### LaYGa2O6 (P4/mmm): determination of the pressure that yields a specified lattice parameter c

The aim is to find the pressure at which the lattice parameter c of LaYGa2O6 (P4/mmm) reaches 7.6011 Å, within 0.0040 Å. This is determined by calculations with PBEsol in the unnamed plane-wave code. Of all conceivable settings, runs are possible only at 0, 2, 4 and 6 GPa.

The search was started at 0 GPa, where a value of 7.6486 Å was obtained.

As the result is too high and pressure usually shortens the lattice parameters, the search was moved accordingly. With 2 GPa, 7.6235 Å was obtained.

Joining the last two results by a straight line puts the target at roughly 3.8 GPa. At 4 GPa, the nearest available setting, the result was 7.5991 Å.

This is within the tolerance of the target, and the search was ended after three runs.